Selecting one of the crystals that contain sodium by its band gap

The search covers 9 crystals that contain sodium. The goal is a band gap of 2.25 eV, within 0.20 eV. Each candidate is calculated in turn with r2SCAN+rVV10 in VASP. The crystal structures used here were relaxed beforehand with PBE.

Known beforehand is the mean atomic mass of every candidate:

\begin{tabular}{lrr}
\hline
candidate & structure & mean atomic mass (u) \\
\hline
Na2OsO4 & P-62m & 42.89 \\
BaNa4N2 & I4\_1/amd & 36.76 \\
BaNa2MgPNO8 & P3 & 27.18 \\
NaBiP2Se6 & P2\_1 & 76.77 \\
NaGaSi2O6 & C2/c & 24.49 \\
NaBi & P4/mmm & 115.98 \\
NaLiTaNbO6 & C2 & 39.98 \\
NaLaTi2O6 & P4/mmm & 35.36 \\
Na2ReMoO6 & R-3 & 42.41 \\
\hline
\end{tabular}

Earlier results on crystals that contain sodium give a trend. Where the mean atomic mass is higher, the band gap is mostly smaller. The choice of candidate follows it.

BaNa4N2 goes first and gives 0.00 eV. Since this falls short of the target, the search moves to a lower mean atomic mass. NaGaSi2O6 has 24.49 u and gives 4.85 eV. A straight line through the last two results reaches the target at a mean atomic mass near 31.07 u. The closest candidate still left is BaNa2MgPNO8 (27.18 u), which gives 4.99 eV. BaNa2MgPNO8 moved the result the wrong way despite its mean atomic mass. The mean atomic mass does not decide everything. The search continues. We're above the target, so we pick NaLaTi2O6, whose mean atomic mass of 35.36 u is higher. That gives 2.36 eV. Its value meets the target of 2.25 eV. This is the crystal that was looked for.